The aim here is to find the biaxial strain in the (11-20) plane at which the in-plane stress of LaCuO2 (R-3m) reaches -6.2 GPa, within 0.6 GPa. Calculations with r2SCAN in the unnamed plane-wave code provide the answer. Runs are available at -3, -1.5, +1.5 and +3 % and at no other settings.

The search begins at -1.5 %, where the result is -3.0 GPa.

It is known that more stretching needs more tensile stress. Since the value found so far is too high, the search shifts accordingly to -3 %, where the result is -6.1 GPa.

That falls inside the tolerance, which brings the search to a close.